The question addressed is which strain along [001] under uniaxial stress gives Ni3PtSi3Ge (Pm) a volume per atom of 13.093 Å³ to within 0.010 Å³. The answer comes from a series of r2SCAN calculations in the unnamed code. The available settings are -3, -1.5, 0, +1.5 and +3 %, and runs at any other setting are not possible.

The search begins at -1.5 %, where the calculation gives 13.015 Å³.

The value obtained so far is too low. Because stretching a crystal usually gives it more volume, the search moves to 0 %, which gives 13.088 Å³.

Since the result falls inside the tolerance, the search is complete after two runs.